Calculations with r2SCAN in the unnamed code are used to find the pressure that brings the minimum optical phonon frequency of SrBi2O6 (P-31m) to 76.80 cm⁻¹ within 0.70 cm⁻¹. Calculations are available only at the following settings: 0, 3, 6, 9 and 12 GPa.

The first run, at 0 GPa, gives 83.91 cm⁻¹. The opening run was placed at the end of the range and returned a value above the target. This leaves candidate settings on one side only. The run at 3 GPa follows and yields 80.74 cm⁻¹. Drawing a straight line through the two most recent results gives an estimate of about 6.7 GPa. At 6 GPa, the nearest setting available, the value is 77.25 cm⁻¹. This meets the tolerance, and the search is complete after three runs.

All runs discussed in the preceding text are summarized in the table below, in order of execution.

```
pressure (GPa),min. optical phonon at Γ (cm⁻¹)
0,83.91
3,80.74
6,77.25
```